Determination of the biaxial strain in the (110) plane giving a set mean nearest-neighbour distance for TiC (rock salt)

Target: a mean nearest-neighbour distance of 2.1402 Å within 0.0008 Å for TiC (rock salt). Variable: biaxial strain in the (110) plane. Calculations: GFN1-xTB, tblite. Only the settings -0.8, 0, +0.8 and +1.6 % are available for calculation.

The first run is at +1.6 % and gives 2.1443 Å. The value is too high. Given that stretching a crystal usually moves its atoms apart, the appropriate next setting is +0.8 %. The run with +0.8 % gives 2.1420 Å. The linear estimate is about +0.17 %, and the nearest setting available is 0 %. It gives 2.1399 Å. This is within the tolerance, and the search ends.